## Finding a wanted minimum direct gap among crystals that contain niobium

I used r2SCAN in GPAW 26.7.0 to find which of 10 crystals that contain niobium reaches a minimum direct gap of 2.89 eV. The tolerance was 0.08 eV, and each run covered one candidate. I took structures that had already been relaxed with PBEsol.

For all candidates, the mean atomic mass is known beforehand:

| candidate | structure | mean atomic mass (u) |
|---|---|---|
| KNbS2 | P6_3/mmc | 49 |
| Li2TaNbO6 | Amm2 | 38 |
| CsCaHfNbO6 | F-43m | 54 |
| NaNbO3 | Amm2 | 33 |
| Na2NbBiO6 | R3 | 44 |
| KBaNbSnO6 | F-43m | 48 |
| KCaZrNbO6 | F-43m | 36 |
| LiNbO3 | R3c | 30 |
| TaNbO5 | Pmc2_1 | 51 |
| NaLiNb2O6 | R3 | 31 |

The choice was guided by earlier results for crystals that contain niobium. In those, a higher mean atomic mass mostly came with a smaller minimum direct gap.

1. The first candidate is Na2NbBiO6. Its minimum direct gap comes out as 1.98 eV.
2. The value is too low. Next came KCaZrNbO6, with a lower mean atomic mass of 36 u. That gives 2.89 eV.

That matches the target of 2.89 eV. The search ends with this crystal, after two runs.